The search covered 9 films that contain sulfur, and the aim was an electron affinity of 3.51 eV, within 0.05 eV. The electron affinity was obtained for each candidate in turn with r2SCAN in the unnamed code. Before these calculations, the structures had been relaxed with a different method, PBEsol.

Previous calculations supplied the band gap of all candidates, which are set out in the following table.

```
candidate        crystal structure    film  band gap (eV)
CsAg3S2(100)                  C2/m  14.6 Å            0.8
Mg2Zn3S5(11-20)                R3m   3.9 Å            3.6
Sn3Te2S(10-10)               P-3m1   7.5 Å            0.7
ZnGa2S4(101)                 I-42m   4.6 Å            2.5
AlAgS2(11-20)                 P3m1  15.7 Å            2.0
TaInSe2S2(001)              P2_1/c   9.5 Å            0.3
Zn2SeS(010)                     Cm   9.7 Å            2.7
Zn5Te2S3(100)                   C2  13.4 Å            1.6
In2CuAgS4(100)                 I-4   8.4 Å            1.0
```

In choosing among the candidates, use was made of earlier results for films that contain sulfur: those with a larger band gap had mostly shown a smaller electron affinity.

A first calculation, for TaInSe2S2(001), gave an electron affinity of 4.74 eV. As the value was above the target, Zn2SeS(010) was calculated next, having a larger band gap, 2.7 eV. It gave 3.43 eV. A straight line through the last two results put the target at a band gap of about 2.6 eV. Of the candidates left, ZnGa2S4(101) came nearest, at 2.5 eV, and it gave 4.11 eV. After three runs, the search was brought to a close with no crystal found. The results gathered up to that point, read according to the guiding rule, placed the band gap of the sought crystal between 2.5 eV and 2.7 eV. No remaining candidate had a value in that interval, and the closest result had been 3.43 eV for Zn2SeS(010).